The workflow varies the biaxial strain in the (0001) plane for GaSe (R3m). It stops when the calculated minimum direct gap is within 0.040 eV of 0.767 eV. All runs use PBE+D3(BJ) in VASP 6.6.1. Calculations are restricted to the settings -1.6, -0.8, 0, +0.8 and +1.6 %.

The first run is at −0.8 %. It gives 0.948 eV.
The value is too high. One run is not enough to know which way to go. A second run at −1.6 % provides this. It gives 1.143 eV.
A straight line through the last two runs reaches the target at about −0.06 %. The nearest available setting is 0 %. The run at 0 % gives 0.756 eV.
The result is close enough to the target. The search finishes after three runs.